Problem: find the biaxial strain in the (110) plane for which the maximum zone-centre phonon frequency without LO shift of Rb2CaH4 (I4/mmm) is 1166.1 cm⁻¹, within 2.0 cm⁻¹. Method: calculations with WC, carried out in SIESTA 5.4.2. The available settings are -3, -2, -1 and 0 %, and no other values can be run.

The first run, at -2 %, gives 1194.1 cm⁻¹.

The value lies above the target, but from one run we cannot tell which way to move. A run at -1 % gives 1181.5 cm⁻¹.

A linear estimate based on the last two runs gives about +0.2 %. Running at the nearest setting, 0 %, yields 1166.5 cm⁻¹.

No more runs are needed, since this result is within the tolerance of the target.

The runs described so far are summarised in the following table, in the order they were made.

<table>
<tr><th>strain (%)</th><th>max. phonon at Γ, no LO shift (cm⁻¹)</th></tr>
<tr><td>-2</td><td>1194.1</td></tr>
<tr><td>-1</td><td>1181.5</td></tr>
<tr><td>0</td><td>1166.5</td></tr>
</table>